We search 10 crystals that contain zinc for a band gap of 3.2 eV, within 0.1 eV. Each candidate needs its own calculation. These use PBEsol in Quantum ESPRESSO.

Earlier calculations give the formation energy of every candidate. These values are listed below.

```
candidate	structure	formation energy (eV/atom)
NaLiZn3Te4	P-43m	-0.48
MgZn2Ag	Heusler	-0.07
Mg3Zn2S5	C2/m	-1.11
Cu2ZnSnS4	I-42m	-0.49
MgZn3Se4	Pm-3m	-0.61
MgZnS2	R-3m	-0.86
Mg4ZnO5	Immm	-2.50
Zn2TeSe	P-6m2	-0.24
Zn3Cd2Te4Se	R3m	-0.41
MgZn2O3	I-4m2	-1.86
```

Earlier results for crystals that contain zinc show a trend. Those with a higher formation energy mostly have a smaller band gap. We use this to choose the next candidate.

We begin with Zn2TeSe, which gives 0.0 eV.

We are below the target. Next is Mg4ZnO5, with a lower formation energy of -2.50 eV/atom. Its result is 3.2 eV.

This crystal meets the tolerance. The search ends after two runs.